Of 12 single layers that contain sulfur, which reaches an electron affinity of 5.0 eV (tolerance 0.1 eV)? Each candidate is calculated in turn with optB88-vdW in CP2K. Structures: relaxed with PBE+D3(BJ) before these calculations. Band gap of each candidate, from earlier calculations:

| candidate | band gap (eV) |
|---|---|
| Hf3SeS5 | 1.069 |
| Hf2Se3S | 0.695 |
| WMo2Se4S2 | 1.627 |
| TiSn2S6 | 0.591 |
| BiSbS3 | 0.909 |
| ZrHf2S6 | 1.208 |
| HfTiS4 | 0.431 |
| ZrHfS4 | 1.157 |
| In3Se2S | 1.603 |
| WMo2S6 | 1.820 |
| BiSbTe2S | 0.915 |
| ZrHfSn2S8 | 1.328 |

Earlier results for single layers that contain sulfur show that a larger band gap mostly goes with a smaller electron affinity. This guides the choice of the next candidate. First candidate: ZrHf2S6, with an electron affinity of 5.6 eV. The result is too high. The next candidate is In3Se2S, with a larger band gap of 1.603 eV. It gives 4.7 eV. A linear estimate through the last two points gives a band gap of about 1.471 eV. Candidate ZrHfSn2S8 (1.328 eV) is nearest and gives 5.5 eV. End of search, three runs in total. By the results and the rule used to choose candidates, the band gap sought lies between 1.328 eV and 1.603 eV. No untried candidate has a band gap in this window. Closest: In3Se2S, with 4.7 eV.